At which share of Te replaced by S does the lattice parameter a of GeTe (single layer) come to 3.74 Å? The tolerance is 0.03 Å. Runs are done with PBE in VASP. The choice is limited to 0, 16.7, 50, 83.3 and 100 %. Runs at other settings are not possible.

First setting 100 %. The value comes out as 3.63 Å.

An extreme setting was used for the first run. The value it gave was too low. The search can only move one way from there. 83.3 % came next. It gave 3.73 Å.

This lies within the tolerance. The search ends.